Finding the thickness of a film with (11-20) faces that gives LiGaSe2 (R3m) a chosen electron affinity

This section determines the thickness of a film with (11-20) faces that brings the electron affinity of LiGaSe2 (R3m) to 4.760 eV within 0.060 eV. The calculations use PBE in GPAW. Our calculations admit no settings other than 4.1, 8.1, 12.2 and 16.2 Å.

The first run, at 4.1 Å, gives 3.683 eV. An extreme setting starts the search, and its result falls short of the target. This leaves candidates on one side only. Among them, 8.1 Å comes next and gives 4.403 eV. The last step goes the right way but not far enough, so we move on to 12.2 Å. It gives 4.631 eV. The direction is correct, yet the step falls short. The next run, at 16.2 Å, lies further on and yields 4.789 eV. Here the result reaches the target of 4.760 eV within the tolerance, and the search ends.